Goal of this workflow: a density of 6.5 g/cm³ (within 0.1 g/cm³) for CdF2 (fluorite), reached by adjusting the pressure. Each run is an r2SCAN calculation in VASP. Only the following settings are available for runs: 0, 4, 8 and 12 GPa.

Our first setting is 0 GPa, which gives 6.3 g/cm³. We know that pressure raises the density. With the current value too low, the workflow steps to 4 GPa and obtains 6.5 g/cm³. This meets the target within the tolerance. The search took two runs in total.